To find an effective electron mass of 0.520 mₑ within 0.010 mₑ among 11 crystals that contain nitrogen, we calculated the candidates one at a time with PBEsol in FLEUR. For the structures, we relied on a prior relaxation with r2SCAN.

Earlier calculations give the minimum direct gap of each candidate, listed below.

\begin{tabular}{lr}
\hline
candidate & minimum direct gap (eV) \\
\hline
AlCdNO (Pmc2\_1) & 1.48 \\
Sc4AlInN6 (C2/m) & 1.60 \\
Y3Sc2InN6 (P-3m1) & 1.02 \\
LaSc4InN6 (C2/m) & 1.37 \\
Sc3Ga2InN6 (C2) & 1.69 \\
Ca2NF (P-3m1) & 1.56 \\
Y2ScInN4 (I-4m2) & 0.76 \\
Sc4InN5 (Immm) & 0.76 \\
GaBN2 (P-4m2) & 3.46 \\
Y3In4N7 (C2/m) & 1.22 \\
ScIn2N3 (Immm) & 1.23 \\
\hline
\end{tabular}

For crystals that contain nitrogen, earlier results point to a rule: a larger minimum direct gap usually means a larger effective electron mass. That guides the choice of candidates.

We start with Sc4InN5, which gives 0.301 mₑ. Too low. We move to a larger minimum direct gap and try Sc3Ga2InN6 (1.69 eV), which gives 0.525 mₑ. This is the crystal the search was after, found after two runs.